Calculations with MACE-MPA-0, run in MACE 0.3.16, are used here to find the strain along [001] under uniaxial stress that brings the volume per atom of Ba2TiSnO6 (P4/mmm) to 13.899 Å³ within 0.010 Å³. The search is confined to -1, 0, +1 and +2 %, as these are the only settings at which runs can be made.

To begin with, a calculation at 0 % yields 13.831 Å³.

The result so far is too low, and physics points the way: stretching a crystal usually gives it more volume. Moving accordingly to +2 % gives 13.969 Å³.

A linear estimate puts the target at about +1.0 %. With +1 % as the closest available setting, the calculation returns 13.899 Å³.

Close enough: the search is complete.